This search looks for a crystal with a minimum direct gap of 4.2 eV, within 0.1 eV, among 13 crystals that contain silicon. Each candidate is calculated separately with PBE+D3(BJ) as implemented in SIESTA 5.4.2. The mean nearest-neighbour distance of each candidate is known from earlier calculations and is listed below.

```
candidate  structure  mean nearest-neighbour distance (Å)
SiS2       CdI2 type                               2.3157
Mg2SiO4       spinel                               1.7937
MgSiAs2       Pna2_1                               2.4178
Si3SnC4         Pmm2                               1.9247
Si3N4          I-43d                               1.7514
GeSiC2          P3m1                               1.9213
CaSiO3          R-3c                               1.7455
MgSiN2           R3m                               1.7918
CaZnSi2O6       C2/c                               1.7475
Si3N4          Fd-3m                               1.8104
MgSiP2        Pna2_1                               2.3131
MgSiN2        Pna2_1                               1.8319
LiAlSi2N4        I-4                               1.8020
```

Among crystals that contain silicon, a larger mean nearest-neighbour distance has in earlier results mostly gone with a smaller minimum direct gap, and the choice is made accordingly.

The first candidate is Si3N4 (Fd-3m), with a calculated minimum direct gap of 3.3 eV.

With the value too low, the next choice is CaZnSi2O6, whose mean nearest-neighbour distance of 1.7475 Å is smaller. The calculation gives 4.4 eV.

The last two results, taken on a straight line, reach the target at a mean nearest-neighbour distance of approximately 1.7589 Å. The candidate closest to this value is Si3N4 (I-43d) (1.7514 Å), for which the result is 4.2 eV.

This lies within the tolerance, which identifies this crystal as the one sought.